From 13 crystals that contain germanium, a crystal is to be identified whose minimum direct gap is 2.9 eV, within 0.1 eV. The minimum direct gap is obtained one candidate at a time from G0W0@PBE calculations in VASP 6.6.1. Prior to the calculations, each crystal structure had been relaxed with PBEsol.

The table below lists the mean atomic mass of each candidate, which is already known.

```
candidate           mean atomic mass (u)
Si9Ge (I-4)                        32.54
HfSi2GeO8 (Pm)                     36.27
SiGe3 (R3m)                        61.49
TiGe (zinc blende)                 60.25
Si2Ge (Imm2)                       42.93
HfGeO4 (P-42_1m)                   52.52
GeSnO4 (Pnc2)                      42.56
SiGe (R3m)                         50.36
SiGe3 (Pmn2_1)                     61.49
TiGeO4 (P6_3)                      30.75
Si11Ge (Pmm2)                      31.80
GeC (P6_3mc)                       42.32
SiGe (I-4m2)                       50.36
```

Among crystals that contain germanium, the minimum direct gap has in earlier results mostly fallen as the mean atomic mass rises, and the search is guided accordingly.

Starting with Si2Ge, the calculated minimum direct gap is 1.6 eV. To raise the result, the search moves to a lower mean atomic mass: HfSi2GeO8, with 36.27 u, gives 4.0 eV. A straight line through the last two results puts the target at a mean atomic mass of about 39.32 u. Of the crystals left, GeC comes nearest, with 42.32 u. It gives 4.2 eV. For GeC, the result moved in the wrong direction, which shows that the mean atomic mass is not the sole guide. The search is continued. To lower the result, the search moves to a higher mean atomic mass: GeSnO4, with 42.56 u, gives 2.9 eV. The result matches the target of 2.9 eV within the tolerance, so this crystal is the one looked for, found after four runs.